One at a time, candidates from 11 films with (110) faces are calculated with PBE in Quantum ESPRESSO until one shows a maximum atomic spin moment of 2.845 μB, within 0.100 μB. From earlier calculations, the mean nearest-neighbour distances of the candidates are as follows.

```
candidate       crystal structure                     film  mean nearest-neighbour distance (Å)
MnGaCo2(110)              Heusler                    4.0 Å                               2.4728
HfCoSi(110)          half-Heusler                    8.2 Å                               2.3783
FeCo2Ge(110)              Heusler                    4.1 Å                               2.3881
Co3Ni2Si5(110)                  –  10 Å, Ni at the surface                               2.3848
VCo2Si(110)               Heusler                    8.0 Å                               2.3822
CoSi(110)                       –  10 Å, Co at the surface                               2.3491
FeNi(110)                  P4/mmm                    5.3 Å                               2.4813
CoNi2Cu3(110)                Pmmm                    4.1 Å                               2.4448
Fe2CoPd(110)               P4/mmm                    3.9 Å                               2.4106
MnNi2(110)                 I4/mmm                    7.5 Å                               2.4363
Mn2RuSi(110)                F-43m                    4.1 Å                               2.4942
```

Since earlier results for films with (110) faces mostly pair a larger mean nearest-neighbour distance with a larger maximum atomic spin moment, the candidates are chosen accordingly.

The first candidate is Mn2RuSi(110), whose maximum atomic spin moment comes out as 3.803 μB. Too high a result calls for a smaller mean nearest-neighbour distance. The choice falls on MnGaCo2(110), whose mean nearest-neighbour distance is 2.4728 Å, and it gives 3.552 μB. A linear estimate from the last two results places the target near a mean nearest-neighbour distance of 2.4125 Å. The closest remaining candidate is Fe2CoPd(110), at 2.4106 Å, which yields 2.932 μB. This crystal meets the target, and the search ends after three runs.